### Searching crystals that contain selenium for a target band gap

Goal: find which of 12 crystals that contain selenium comes to a band gap of 1.315 eV, within 0.090 eV. I ran HSE06 in the unnamed code, one candidate after another. I used structures that had already been relaxed with PBEsol.

For each candidate the mean atomic mass is already known and given here.

| candidate | structure | mean atomic mass (u) |
|---|---|---|
| KLiSe | P4/nmm | 41.67 |
| GaCuTeSe | I2_12_12_1 | 84.96 |
| Cu8SeSO2 | F-43m | 54.28 |
| ZnPb3Te2Se2 | R3m | 137.52 |
| Sn2Pb6TeSe5S2 | Pm | 129.20 |
| CdPbTeSe | R3m | 131.55 |
| Cu2HgSnSe4 | I-42m | 95.28 |
| Mg8Te3Se4S | R-3m | 57.82 |
| AgBiSeS | P2/m | 106.97 |
| Cd4Hg2Te3Se3 | P3m1 | 122.54 |
| Zn6Te3SeS2 | P31m | 76.51 |
| InCuSe2 | Cmmm | 84.08 |

I chose the next candidate using a trend from earlier results for crystals that contain selenium: where the mean atomic mass is higher, the band gap is mostly smaller. I began with Cu8SeSO2 and got 2.468 eV. Too high. I moved to GaCuTeSe, whose mean atomic mass is higher at 84.96 u, and got 1.181 eV. A straight line through the last two results puts the target at a mean atomic mass of about 81.77 u. The nearest candidate left is InCuSe2 (84.08 u), and it gives 0.000 eV. InCuSe2 broke the rule of thumb, moving away from the target, so mean atomic mass is only a rough guide. The search continued. Since the result is below the target, I picked Mg8Te3Se4S, with a lower mean atomic mass of 57.82 u. Its result is 1.354 eV. This crystal fits the target within the tolerance, and I stopped the search after four runs.